For Zn2PdPt (Pmmm), we looked for the biaxial strain in the (001) plane at which the density was 13.09 g/cm³, give or take 0.03 g/cm³. We ran PET-OMAD-S in UPET at one setting after another. We restricted ourselves to -2, -1, 0, +1 and +2 %, because no calculations could be carried out at any other setting.

As a starting point we chose 0 %. The result was 12.98 g/cm³. We were too low at this stage. Since stretching a crystal usually lowers its density, we moved to -1 %, on the side that should correct this. That run gave 13.11 g/cm³. That result fell within the tolerance of the target, and we ended the search after two runs.